**Among crystals of three elements: a crystal with a specified formation energy**

One candidate at a time, the formation energy of 11 crystals of three elements is calculated with PBE in the unnamed plane-wave code until one comes to -2.05 eV/atom within 0.10 eV/atom. The mean atomic mass of each candidate is already known and is listed below.

```
candidate  structure  mean atomic mass (u)
WMoSe6        P4/mmm                 94.20
VMoO5           I4mm                 32.41
Pr3GaC         Pm-3m                100.89
TiWO5         Pmn2_1                 44.53
TaGaB4          Pmmm                 48.99
ZnHg2Te3        Imm2                141.56
BeAl2O4       P2_1/m                 18.14
TaNb6P7         R-3m                 68.23
SrTiN2         P-6m2                 40.88
YNiC2           Amm2                 42.91
Y6MgAg         P-6m2                 83.20
```

In crystals of three elements, as earlier results show, a higher formation energy mostly accompanies a higher mean atomic mass. The search uses this as a guide.

The first candidate is TaGaB4, with a formation energy of 0.00 eV/atom.

Too high, so the search moves to a lower mean atomic mass and takes BeAl2O4, with 18.14 u. The result is -2.88 eV/atom.

The straight line through the two latest results meets the target at a mean atomic mass near 27.03 u. The next candidate, VMoO5 (32.41 u), returns -2.02 eV/atom.

Close enough to -2.05 eV/atom, so this crystal is the one looked for.